Here's the question: at which biaxial strain in the (001) plane does the volume per atom of Ta5NbC6 (Pmmm) reach 11.307 Å³, to within 0.020 Å³? We answer it with CHGNet 0.3.0 calculations in the chgnet package. Here the choice is fixed in advance: a run is possible at -3, -1.5, 0, +1.5 and +3 % and at no other setting.

Starting with +3 %, the result is 11.521 Å³.

Here is the reasoning. The value is too high, and stretching a crystal usually gives it more volume. Following that, we pick 0 % and get 11.293 Å³.

Here the result is inside the tolerance, and the search is done after two runs.